We wish to identify which of 11 crystals of space group R3m comes within 0.050 eV of a minimum direct gap of 0.254 eV. Each candidate is calculated separately in CP2K 2026.2 with LDA. The table below lists the mean nearest-neighbour distance of each candidate, as known from earlier calculations.

| candidate | mean nearest-neighbour distance (Å) |
|---|---|
| AgGaS2 | 2.4018 |
| Ge2As2Te4S | 2.7460 |
| GaBN2 | 1.6405 |
| HgPb3Se4 | 2.7504 |
| Al2Ga3As3P2 | 2.3868 |
| YSc3Ga3N7 | 2.1795 |
| GeBiSbTe4 | 2.9893 |
| ScBiTe2S | 2.8158 |
| Al5BiSb4 | 2.6470 |
| Mg3Cd2Se2S3 | 2.4765 |
| Al5SbAs2P2 | 2.4088 |

It helps to know a trend seen in earlier results for crystals of space group R3m: a larger mean nearest-neighbour distance usually comes with a smaller minimum direct gap. We rely on this trend when picking candidates. A first calculation is made for HgPb3Se4. The result is 0.681 eV. This is too high, so we next choose a crystal with a larger mean nearest-neighbour distance: GeBiSbTe4, whose mean nearest-neighbour distance is 2.9893 Å. It gives 0.253 eV. This crystal meets the target within the tolerance, which concludes the search.